Which of 13 crystals that contain zinc has a density of 6.1 g/cm³, within 0.3 g/cm³? The density was calculated for one candidate at a time with PBE in SIESTA.

The following table gives the previously known mean atomic mass for every candidate.

| candidate | structure | mean atomic mass (u) |
|---|---|---|
| MgZnCd2Te4 | Cm | 103.11 |
| Li3Zn2 | R-3m | 30.32 |
| ZnCdO2 | P3m1 | 52.45 |
| Zn3HgSeS3 | Pm | 71.49 |
| ZnSe | wurtzite | 72.18 |
| Na6ZnCd2 | C2/m | 47.57 |
| ZnHg2N2 | I4/mmm | 98.91 |
| ZnHgTeSe | P3m1 | 118.14 |
| HfZnSi2O7 | C2 | 37.46 |
| MgZnO2 | Ima2 | 30.42 |
| ZnHgSeS | P3m1 | 94.25 |
| Na2VZnO4 | P-6m2 | 28.29 |
| ZnPd | P4/mmm | 85.90 |

In earlier results for crystals that contain zinc, crystals with a higher mean atomic mass have mostly shown a higher density. This observation is used to choose among the candidates. The first candidate is ZnHg2N2, whose density comes out as 10.3 g/cm³. As the result exceeds the target, the search moves to a lower mean atomic mass. The next candidate, HfZnSi2O7 (37.46 u), yields 5.3 g/cm³. The last two results define a straight line. It reaches the target at a mean atomic mass of about 47.29 u. Among those left, Na6ZnCd2 is closest, at 47.57 u, and gives 2.7 g/cm³. With Na6ZnCd2, the result departed from the target despite the rule of thumb. Other factors besides the mean atomic mass evidently play a part, and the search goes on. The next candidate is ZnHgSeS, selected for its higher mean atomic mass of 94.25 u, since the previous value was too low. Its result is 6.3 g/cm³. This crystal meets the target within the tolerance and is the one sought.